Adjusting pressure to reach a set lattice parameter c for KLiTa2O6 (R32)

For KLiTa2O6 (R32), the pressure that gives a lattice parameter c of 13.713 Å, within 0.005 Å, is sought here with PBE in CP2K. Calculations can be carried out only at the following settings: 0, 1.5, 3 and 4.5 GPa.

At 4.5 GPa, the first run gives 13.682 Å. So far the result is too low, and pressure usually shortens the lattice parameters. This points to 3 GPa as the next setting, which yields 13.712 Å. After two runs, the search ends at 3 GPa, where the result of 13.712 Å meets the target of 13.713 Å.